Setting the volume per atom of NaSi (C2/c) by adjusting the strain along [001] under uniaxial stress

Using PBEsol in SIESTA, we look for the strain along [001] under uniaxial stress that brings the volume per atom of NaSi (C2/c) to 22.967 Å³, within 0.030 Å³. The runs are restricted to -2, -1, 0, +1 and +2 %. No other settings can be used.

Starting at -2 %, the result is 22.804 Å³.

So far the result is too low, and we know that stretching a crystal usually gives it more volume. That points to 0 % as the next setting. It gives 23.093 Å³.

A linear estimate from the last two runs gives about -0.9 %. The nearest setting we can use is -1 %, and it yields 22.960 Å³.

That is close enough to the target of 22.967 Å³, and the search stops after three runs.